Matching a wanted electron affinity among single layers

Among 11 single layers, we look for one whose electron affinity is 4.06 eV, give or take 0.07 eV, using r2SCAN+rVV10 in VASP 6.6.1 to calculate one candidate after another. All geometries had first been relaxed with r2SCAN+D3(BJ), a different method from the one used here.

Each candidate's band gap has been calculated before. The values are as follows.

| candidate | band gap (eV) |
|---|---|
| Bi2Te3 | 1.292 |
| Zr3Se2S4 | 1.253 |
| MgZnI4 | 2.512 |
| MoS2 | 1.781 |
| ZrSn3S8 | 1.119 |
| ZrHfSe4 | 0.849 |
| Bi2Se3 | 1.211 |
| BaSnF4 | 4.515 |
| Bi2S3 | 1.415 |
| La2GeBr2 | 0.646 |
| GaSe | 2.547 |

Among single layers, a larger band gap has mostly gone with a smaller electron affinity in earlier results, and the search uses this to pick candidates.

The search starts with BaSnF4, whose electron affinity turns out to be 1.42 eV. The value is below the target, so the next choice is MoS2, with a smaller band gap of 1.781 eV, and it gives 4.36 eV. If the last two results are joined by a straight line, the target falls at a band gap of roughly 2.060 eV. Of the remaining crystals, MgZnI4 (2.512 eV) is nearest, and it yields 4.05 eV. This crystal meets the target, and the search stops here.